For Li2InNi (F-43m), we look for the biaxial strain in the (111) plane that brings the Fermi velocity to 6.81 ×10⁵ m/s, allowing a tolerance of 0.02 ×10⁵ m/s. Each run is a PBE calculation in Quantum ESPRESSO. We take the crystal structures as relaxed earlier with PBEsol. Only the following settings can be computed: -2.4, -1.2, 0, +1.2 and +2.4 %.

At 0 %, the first calculation yields 6.92 ×10⁵ m/s. We are too high so far, but one point alone does not show the direction. A run at +1.2 % gives 6.82 ×10⁵ m/s. Since this falls within the tolerance, the search ends after two runs.